## Finding the biaxial strain in the (100) plane that gives Al2Cu2SbPCl2 (C2) the wanted minimum direct gap

The task is to find the biaxial strain in the (100) plane at which the minimum direct gap of Al2Cu2SbPCl2 (C2) reaches 1.60 eV, within 0.01 eV. We answer this with PBE calculations in GPAW. The settings we are able to run are -1.6, -0.8, 0, +0.8 and +1.6 %, and no others.

The first setting is 0 %, which gives 1.57 eV. Since the value is too low and one run gives no direction, we try −1.6 % next, which gives 1.48 eV. A linear estimate from the last two runs points to about +0.53 %. We take +0.8 %, the closest available setting, and get 1.60 eV. This value is close enough to the target, and we stop after three runs.